Which of 11 crystals that contain nickel has a volume per atom of 10.570 Å³, to within 0.300 Å³? We calculate the volume per atom for one candidate at a time, using MACE-MPA-0 in MACE. The following table gives the mean atomic mass of each candidate. These values are already known.

| candidate | structure | mean atomic mass (u) |
|---|---|---|
| Ni3Pd2Ir3Si8 | Cm | 74 |
| CoNiSiS4 | Cm | 39 |
| Ni2Pd4Ge2Sn | Pm | 90 |
| SrNiAgAs2 | I-4m2 | 81 |
| LaGaInNi | Cmmm | 96 |
| BaNi2Ge2 | I4/mmm | 80 |
| Al8CoNi4Rh | P2/m | 44 |
| AlCoNi | half-Heusler | 48 |
| CoNi2Si4Ge2 | Imm2 | 48 |
| AlNi3C | Pm-3m | 43 |
| Ni2Cu3Ag | Amm2 | 69 |

For crystals that contain nickel, earlier results suggest that the volume per atom is mostly larger where the mean atomic mass is higher. This is our guide in choosing the next candidate.

The first candidate is AlCoNi. Its volume per atom comes out as 13.883 Å³. That is too high, so we pick a crystal with a lower mean atomic mass: AlNi3C, whose mean atomic mass is 43 u. It gives 10.690 Å³. This is close enough, so this crystal is our answer after two runs.